Matching a desired density within a set of crystals of two elements

Which of 11 crystals of two elements has a density of 4.31 g/cm³, within 0.30 g/cm³? To find out, we calculate the density of one candidate after another with r2SCAN in GPAW. The mean atomic mass of each candidate is already known and is listed in the following table.

```json
[
  {"candidate": "NbRh (P4/mmm)", "mean atomic mass (u)": 97.91},
  {"candidate": "CaGa6 (Pm-3m)", "mean atomic mass (u)": 65.49},
  {"candidate": "SiC3 (Cc)", "mean atomic mass (u)": 16.03},
  {"candidate": "CdAg (CsCl type)", "mean atomic mass (u)": 110.14},
  {"candidate": "InSn (P3m1)", "mean atomic mass (u)": 116.76},
  {"candidate": "TiSi2 (Fddd)", "mean atomic mass (u)": 34.68},
  {"candidate": "Hg4Pt (Im-3m)", "mean atomic mass (u)": 199.49},
  {"candidate": "PdTe (zinc blende)", "mean atomic mass (u)": 117.01},
  {"candidate": "YB2 (P6/mmm)", "mean atomic mass (u)": 36.84},
  {"candidate": "Ti3Pb (P6_3/mmc)", "mean atomic mass (u)": 87.70},
  {"candidate": "CdSe (P6_3/mmc)", "mean atomic mass (u)": 95.69}
]
```

For crystals of two elements, previous results indicate that the density is mostly higher where the mean atomic mass is higher. This trend is used to choose candidates.

The first candidate is Ti3Pb, and its density comes out as 7.93 g/cm³. This is too high, so a crystal with a lower mean atomic mass is next: YB2, whose mean atomic mass is 36.84 u. It gives 5.05 g/cm³. From a linear estimate through the last two results, the target lies near a mean atomic mass of 23.77 u. The closest remaining candidate is SiC3, at 16.03 u, which gives 3.58 g/cm³. A straight line through the last two results places the target at a mean atomic mass of about 26.36 u. The closest remaining candidate is TiSi2 (34.68 u), which gives 4.11 g/cm³. It matches the target of 4.31 g/cm³ within the tolerance, and the search stops after four runs.